Finding the biaxial strain in the (100) plane that gives Al2CuRu (P4/mmm) a chosen density

We searched for the biaxial strain in the (100) plane that gave Al2CuRu (P4/mmm) a density of 6.98 g/cm³, within 0.01 g/cm³. The calculations used PET-OMat-S in UPET. The available settings were -3, -2, -1 and 0 %. No others could be used.

A first run at 0 % came out at 6.76 g/cm³. Stretching a crystal usually lowers its density. The value so far was too low, so this fixed the side to search. We ran -2 % and obtained 6.91 g/cm³. A linear estimate put the target at about -2.9 %. The next run used -3 %, the nearest setting. Result: 6.98 g/cm³. That fell within the tolerance. No further run was needed.